This entry seeks the strain along [001] under uniaxial stress at which Sr2TaGaO6 (I4/m) has a mean nearest-neighbour distance of 2.1208 Å. A deviation of 0.0009 Å is accepted. The runs use PBE in CP2K. Only the settings -3, -2, -1 and 0 % are available for runs.

The first run, at 0 %, gives 2.1255 Å. The result up to now is too high. The relevant fact is that stretching a crystal usually moves its atoms apart. This points toward -1 %. At -1 % the value is 2.1207 Å. This value counts as a match for the target of 2.1208 Å. The search ends here. Interpolating between the runs gives about -0.98 % for exactly 2.1208 Å.